### Finding the pressure that gives BeSO4 (I-4) a target transverse speed of sound

Which pressure brings the transverse speed of sound of BeSO4 (I-4) to 3.85 km/s, within 0.03 km/s? Calculations with PBEsol in Quantum ESPRESSO can answer this. No settings other than 0, 4, 8, 12 and 16 GPa can be used for the runs.

At 0 GPa, the calculation gives 3.68 km/s.

With the first run at the end of the available range giving a value that is too low, all remaining settings lie on one side of it. Of these, 4 GPa is tried next and gives 3.72 km/s.

Drawing a straight line through the two most recent points puts the target near 17.0 GPa, so the next run is at 16 GPa, the closest setting available, and it yields 4.21 km/s.

Linearly, the target would be reached at about 7.2 GPa. The nearest setting available is 8 GPa, and it yields 3.86 km/s.

This agrees with 3.85 km/s within the tolerance, so no further runs are needed.

The table that follows lists each of the runs described above, in the order in which they were carried out.

| pressure (GPa) | transverse speed of sound (km/s) |
|---|---|
| 0 | 3.68 |
| 4 | 3.72 |
| 16 | 4.21 |
| 8 | 3.86 |